# Biaxial strain in the (001) plane required for a target volume per atom of ZrHf2GeO8 (C2)

At which biaxial strain in the (001) plane does the volume per atom of ZrHf2GeO8 (C2) reach 10.74 Å³, within 0.02 Å³? Calculations with LDA in the unnamed plane-wave code answer this. The choice of setting is restricted to -1.2, 0, +1.2 and +2.4 %.

The first run, at 0 %, gives 10.50 Å³. Because stretching a crystal usually gives it more volume, a value that is too low calls for a move to +2.4 %. That setting gives 10.75 Å³. The target 10.74 Å³ is met within the tolerance, which ends the search after two runs.